Target: an effective electron mass of 0.441 mₑ, within 0.030 mₑ, among 9 crystals that contain niobium. Each candidate is calculated in turn with PBEsol in the unnamed plane-wave code. Each candidate's minimum direct gap, as obtained in earlier calculations, is given in the table.

```
candidate,structure,minimum direct gap (eV)
NbInO4,P-4m2,2.342
NaNbO3,R3c,2.725
TaNbV2O10,Pm,1.886
Nb2O5,Pmmn,2.896
Rb2KNb3O9,P3m1,2.557
Nb2O5,Pmm2,2.107
NbPb2BiO6,Amm2,1.768
TaNbAg2O6,R-3,1.504
LuNbO4,P2_1,2.814
```

In crystals that contain niobium, earlier results link a larger minimum direct gap mostly to a larger effective electron mass. This trend guides which candidate comes next.

The first candidate is Nb2O5 (Pmmn), with an effective electron mass of 0.607 mₑ. This is too high, so a crystal with a smaller minimum direct gap is next: LuNbO4, at 2.814 eV. It gives 1.760 mₑ. The result for LuNbO4 runs against the rule of thumb and away from the target, showing that more than the minimum direct gap counts. The search goes on. To lower the result, TaNbAg2O6 is chosen for its smaller minimum direct gap of 1.504 eV. It gives 0.449 mₑ. This is within tolerance of the target, 0.441 mₑ, so this crystal is the one sought. The search took three runs.